Finding a crystal with a wanted density of states near the Fermi level among crystals that contain tantalum

Here we look for a crystal with a density of states near the Fermi level of 0.80 states/eV per atom, within 0.03 states/eV per atom, among 11 crystals that contain tantalum. One candidate at a time is calculated with vdW-DF-cx using Quantum ESPRESSO. Before these calculations, the crystal structures had been relaxed with r2SCAN.

To guide the choice, the table below gives the known mean atomic mass for every candidate.

```
candidate         mean atomic mass (u)
TaWMoP3 (R3)                     92.28
ZrTaCu2 (P-6m2)                  99.82
HfTaCu2 (P-6m2)                 121.63
TaVN2 (Pmm2)                     64.98
TaWMoN3 (R3)                     83.79
TiTaCu2 (P-6m2)                  88.98
Ta2Mo2CN3 (P3m1)                 75.98
ScTa5 (P-62m)                   158.28
TiTaAl6 (P4/mmm)                 48.84
TaAl6Cu (P4/mmm)                 50.80
TaWMoAs3 (R3)                   114.25
```

For crystals that contain tantalum, earlier results show a common pattern: when the mean atomic mass is higher, the density of states near the Fermi level is mostly higher as well. Let's use that to pick candidates. As a first try, ScTa5 gives 1.23 states/eV per atom. The value lies above the target. A crystal with a lower mean atomic mass is therefore next: HfTaCu2, whose mean atomic mass is 121.63 u. It gives 0.82 states/eV per atom. This is the crystal we were looking for, so the search is finished.